The runs below search for the strain along [0001] under uniaxial stress that gives InAlN2 (P3m1) a minimum direct gap of 0.747 eV, allowing 0.010 eV either way. They were done with PBE in Quantum ESPRESSO. The settings covered by the runs are -1, 0, +1 and +2 %. No other settings can be checked with this data.

At 0 %, the first calculation gives 0.915 eV. Too high so far. A second point is needed to find the direction, and the run at +2 % gives 0.744 eV. This is within the tolerance, and the search ends after two runs. For exactly 0.747 eV, interpolation between the runs gives a setting of about +1.96 %.